Can one of 15 crystals that contain bismuth reach a mean nearest-neighbour distance of 2.8786 Å? A match within 0.0500 Å counts. We test candidates one after another with PBEsol, run in the unnamed code. The mean atomic mass of every candidate is already known. The table lists it.

| candidate | mean atomic mass (u) |
|---|---|
| LaBiTeO2 (I4mm) | 101 |
| LiBiSe3 (R-3c) | 91 |
| In3BBiAs3 (Amm2) | 99 |
| TlBi (R-3m) | 207 |
| Na3Bi (Fm-3m) | 69 |
| Li2NbBiO6 (P4/m) | 41 |
| AlFeBi2O6 (P4/mmm) | 60 |
| NbBiO4 (P2/c) | 61 |
| VBiSe4 (Cmcm) | 96 |
| Ga2BiSb (R3m) | 118 |
| MnCrBi2 (Pnnm) | 131 |
| BiFeO3 (cubic perovskite) | 63 |
| MgAuBi (P4/nmm) | 143 |
| YInPt2Bi (P4/nmm) | 161 |
| AlBiO3 (R-3) | 57 |

Earlier results give a useful hint, at least for crystals that contain bismuth. The mean atomic masses and mean nearest-neighbour distances mostly move together. So a candidate with a higher mean atomic mass likely has a larger mean nearest-neighbour distance. For TlBi, the first candidate, the mean nearest-neighbour distance is 3.4530 Å. The result is above the target. We turn to a crystal with a lower mean atomic mass: MgAuBi, at 143 u. Its result is 2.8537 Å. That is close enough to 2.8786 Å. The search among the crystals ends here.